Which biaxial strain in the (0001) plane brings the mean nearest-neighbour distance of GaIn3As4 (R3m) to 2.6066 Å, within 0.0020 Å? Calculations with MACE-MPA-0, done in MACE, settle this. Only the settings -0.8, 0, +0.8 and +1.6 % can be computed.

First run at 0 %. Result: 2.6110 Å.

Result so far: too high. From physics, stretching a crystal usually moves its atoms apart. The search therefore continues with −0.8 %, which gives 2.6014 Å.

No setting meets the tolerance. The neighbouring settings −0.8 % and 0 % give results on either side of 2.6066 Å. Neither is close enough. The closest is 0 %, with 2.6110 Å. A straight line between the two results reaches 2.6066 Å at about −0.37 %.